Tuning the mean nearest-neighbour distance of InCuO2 (R-3m) by biaxial strain in the (10-10) plane

Using UPET with PET-OMat-S, runs at several values of the biaxial strain in the (10-10) plane are made until the mean nearest-neighbour distance of InCuO2 (R-3m) is within 0.0010 Å of 1.9284 Å. Runs are available only at the following settings: -1, -0.5, 0, +0.5 and +1 %.

The first calculation is done at 0 % and comes out at 1.9356 Å.

The value so far is too high. Since stretching a crystal usually moves its atoms apart, the next setting to try is -1 %, and it gives 1.9226 Å.

A linear estimate from the last two runs points to about -0.55 %. The run is made at -0.5 %, the nearest available setting, and yields 1.9290 Å.

The result lies within the tolerance, and the search is finished.